Selecting from crystals of four elements by Debye temperature

Among 9 crystals of four elements, a crystal with a Debye temperature of 307.73 K, within 10.00 K, was sought. Candidates were calculated one after another with PET-OMat-S in UPET. The search made use of the mean atomic mass, known for every candidate, as listed in the following table.

| candidate | mean atomic mass (u) |
|---|---|
| Zn4CdSe3S2 (I-4m2) | 67.50 |
| MgSc4NiO8 (F-43m) | 27.92 |
| Ti2FeNiO6 (R3) | 30.63 |
| BaTiFe2O6 (R3) | 39.29 |
| Al4NiCu2Rh (Pmm2) | 49.58 |
| Mg3Sn2PbSe6 (C2/m) | 82.61 |
| Al3NiCuRu (Amm2) | 50.71 |
| Mg3PbSe2S2 (Cmmm) | 62.77 |
| Sc2TiS4Cl2 (I4/mmm) | 37.44 |

Among crystals of four elements, earlier results had shown that a higher mean atomic mass was mostly accompanied by a lower Debye temperature. I used this to choose the next candidate.

First, Sc2TiS4Cl2 was calculated, with a result of 344.24 K. This was too high, so a crystal with a higher mean atomic mass was tried next: BaTiFe2O6, with a mean atomic mass of 39.29 u. It gave 468.96 K. Contrary to the rule of thumb, BaTiFe2O6 moved the result away from the target. The mean atomic mass evidently did not decide the outcome on its own, and the search went on. Since the result was too high, the next candidate was chosen with a higher mean atomic mass. This was Mg3PbSe2S2 (62.77 u), which gave 309.78 K. This crystal met the target within the tolerance, which concluded the search after three runs.